## Search among crystals of four elements for a target elastic constant C44

Among 10 crystals of four elements, I searched for one whose elastic constant C44 equals 45 GPa to within 3 GPa, using LDA calculations in SIESTA 5.4.2, one candidate at a time. For reference, the candidates and their formation energy, known from earlier calculations, are:

```
candidate   structure  formation energy (eV/atom)
BaAlS2F        P4/mmm                      -2.380
ZnHgTeSe         P3m1                      -0.213
Al2CuAsS2       I-4m2                      -0.795
ZrMoCN            R3m                      -1.085
LiAl2AgTe4        I-4                      -0.471
ZnCdHgSe3        P3m1                      -0.390
SrAlS2F        P4/mmm                      -2.376
Mg2ZnCdO4        R-3m                      -2.432
Al2CuAsSe2      I-4m2                      -0.534
Ba2CaMoO6       Fm-3m                      -3.222
```

In earlier results for crystals of four elements, the ones whose formation energy is higher mostly have an elastic constant C44 that is lower. This trend, which I apply only within crystals of four elements, guided the choice. Starting with Mg2ZnCdO4, I obtain 89 GPa. Since the result exceeds the target, the next candidate has a higher formation energy. I took ZrMoCN (-1.085 eV/atom) and obtained 201 GPa. The result for ZrMoCN moved away from the target, contrary to the rule of thumb, so the formation energy is clearly not the only factor. I continued the search from here. Since the result exceeds the target, the next candidate has a higher formation energy. I took ZnHgTeSe (-0.213 eV/atom) and obtained 12 GPa. A straight line through the last two results puts the target at a formation energy of about -0.365 eV/atom. Of the remaining candidates, ZnCdHgSe3 comes nearest (-0.390 eV/atom), and it gives 10 GPa. Contrary to expectation, ZnCdHgSe3 ends up further from the target, a reminder that the formation energy is not all that counts. I continued from this point. To raise the result, I turned to Al2CuAsS2, which has a lower formation energy of -0.795 eV/atom. Its result is 46 GPa. With this result, the crystal meets the target value 45 GPa, and no further candidates were needed.